One at a time, 14 crystals that contain sulfur are examined with PBE+D3(BJ) in GPAW 26.7.0 to find a crystal whose maximum zone-centre phonon frequency without LO shift comes to 736.6 cm⁻¹, within 10.0 cm⁻¹.

Previous calculations have established the volume per atom of all the candidates, which are summarised in the table below.

```
candidate,structure,volume per atom (Å³)
Ga2SeS,P-3m1,23.221
Li2Be2CS,P4mm,9.864
HfSeS,C2/m,22.945
WSeS,P6_3mc,18.518
ZrHfSeS3,P3m1,22.293
Ga4TeSe2S,P3m1,25.053
GaInS2,R3m,23.666
HfMoS4,P-6m2,19.244
ZnBeS2,P3m1,16.703
In2SeS,P6_3mc,27.657
GaS,P6_3/mmc,21.760
GeSnSe2S2,P2/m,22.567
In4Se3S,P3m1,28.252
Mo2SeS3,P3m1,17.821
```

For crystals that contain sulfur, earlier work suggests a general tendency: where the volume per atom is larger, the maximum zone-centre phonon frequency without LO shift is mostly lower. The search makes use of this.

The search starts with GaS, which gives 368.7 cm⁻¹.

With the value below the target, ZnBeS2 is chosen for its smaller volume per atom of 16.703 Å³. Its result is 575.9 cm⁻¹.

The result falls short of the target, and the search turns to a smaller volume per atom. The choice is Li2Be2CS, at 9.864 Å³, which yields 733.9 cm⁻¹.

The result identifies this crystal as the one sought, which concludes the search.